### HfTi2SiO8 (Pm): finding the right strain along [010] under uniaxial stress for a target effective electron mass

Goal for HfTi2SiO8 (Pm): find the strain along [010] under uniaxial stress at which its effective electron mass reaches 1.025 mₑ, within 0.009 mₑ. We calculate this with PBEsol in VASP. The available settings are limited to -1.5, 0, +1.5 and +3 %, and the answer must be sought among these.

The first run, at 0 %, gives 1.080 mₑ.

That is too high, and one run doesn't show which way to go, so we tried +1.5 % next. It gives 1.138 mₑ.

A straight line through the last two runs hits the target at about −1.4 %. The nearest available setting is −1.5 %, which gives 1.023 mₑ.

Close enough to 1.025 mₑ, so we're done.